Which of 13 crystals that contain iron has a net spin moment per atom of 0.857 μB, to within 0.030 μB? We calculate the net spin moment per atom for one candidate at a time, using PBEsol in GPAW.

The table below lists the density of states near the Fermi level of each candidate, taken from earlier calculations.

| candidate | DOS within 0.2 eV of the Fermi level (states/eV per atom) |
|---|---|
| FeSb (NiAs type) | 0.885 |
| FeNiP4 (P2/m) | 0.187 |
| Fe2CoNiB2 (Cm) | 0.932 |
| Fe2CoPtB2 (Cm) | 0.858 |
| Ca2FeCuO4 (P4/mmm) | 0.425 |
| Ga2Fe6C (P4/mmm) | 0.734 |
| FeBiI (Pmn2_1) | 0.717 |
| In6FeMo (C2/m) | 0.582 |
| FeNiBi2O6 (R3) | 0.490 |
| Fe2Ni5Pt (Pmmm) | 0.783 |
| CrIn2FeCu4 (R-3m) | 0.532 |
| CrAl2FeGe2 (P-4m2) | 0.445 |
| Ba2FeMoO6 (Fm-3m) | 0.187 |

Among crystals that contain iron, a higher density of states near the Fermi level has mostly gone with a larger net spin moment per atom in earlier results, and this helps us decide what to try next. Our first calculation is for FeSb, and it gives 0.563 μB. That falls short of the target, so we choose a candidate with a higher density of states near the Fermi level, namely Fe2CoNiB2 at 0.932 states/eV per atom. The calculation gives 0.841 μB. This is close enough, so this crystal is our answer after two runs.